Among 13 crystals of space group P6_3/mmc, I search for a mean nearest-neighbour distance of 2.08 Å within 0.04 Å, using r2SCAN+D3(BJ)-ATM in the unnamed plane-wave code for one candidate after another.

The table gives the known mean atomic mass of each candidate.

```
candidate  mean atomic mass (u)
RuSe2                     86.34
WS2                       82.65
ScZnTl                   104.91
InS                       73.44
CuScO2                    35.12
WSe2                     113.93
ScAuO2                    68.48
DyZnTl                   144.09
TaO2                      70.98
Ti2GeC                    45.09
GaCuO2                    41.32
GaSe                      74.35
RbScO2                    40.61
```

In earlier results for crystals of space group P6_3/mmc, the mean nearest-neighbour distance mostly rises with the mean atomic mass, so a higher mean atomic mass points to a larger mean nearest-neighbour distance. I picked candidates on that basis.

For WSe2, the first candidate, I get 2.53 Å. Too high, so next comes TaO2 with a lower mean atomic mass of 70.98 u, giving 2.07 Å. This is the crystal I was looking for.